## Locating the strain along [0001] under uniaxial stress at which Si2Ge (P3m1) attains a prescribed minimum direct gap

We ask what strain along [0001] under uniaxial stress brings the minimum direct gap of Si2Ge (P3m1) to 1.86 eV, allowing a deviation of 0.03 eV. The answer is sought through calculations with r2SCANh in VASP. Before these calculations were made, the structures had been relaxed with a different method, PBEsol. Only the settings -3, -2, -1 and 0 % are open to calculation, which means that the value in question has to be located within this fixed set.

At 0 %, the starting point, the result is 2.02 eV. The search began at an end of the available settings, where the result proved too high. With every remaining option on the opposite side, the natural next step was −2 %, and it produced 1.68 eV.

Taking the last two results as lying on a straight line gives an estimate of about −0.9 % for the target. The closest setting available is −1 %, where the calculation gives 1.86 eV. With this value inside the tolerance, the search comes to an end.